Setting the volume per atom of SiO2 (P6_222) by strain along [1-100] under uniaxial stress

Which strain along [1-100] under uniaxial stress gives SiO2 (P6_222) a volume per atom of 13.776 Å³? A deviation of up to 0.010 Å³ is accepted. The volume per atom is calculated with PBEsol in VASP. Only -4.5, -3, -1.5 and 0 % are open to calculation.

The first setting tried is 0 %. It yields 13.856 Å³. The result is too high, and stretching a crystal usually gives it more volume. So -1.5 % is the next setting. It yields 13.781 Å³. That is within the tolerance, so no further run is needed. Total: two runs.